The task was to find the strain along [010] under uniaxial stress at which the uniaxial stress of CuAg5Sn2 (Pmm2) reached 0.3 GPa, within 0.1 GPa. This was answered with calculations using PBE in VASP. Calculations were possible only at -1, -0.5, +0.5 and +1 %, so the search was restricted to these settings.

Starting at -1 %, the calculation returned -0.7 GPa. Because more stretching needs more tensile stress, a value that was too low pointed towards -0.5 %. The run at -0.5 % gave -0.3 GPa.

From the last two runs, a linear estimate placed the target near +0.25 %. We used the closest available setting, +0.5 %, and obtained 0.3 GPa. The value fell within the tolerance around the target of 0.3 GPa, which ended the search.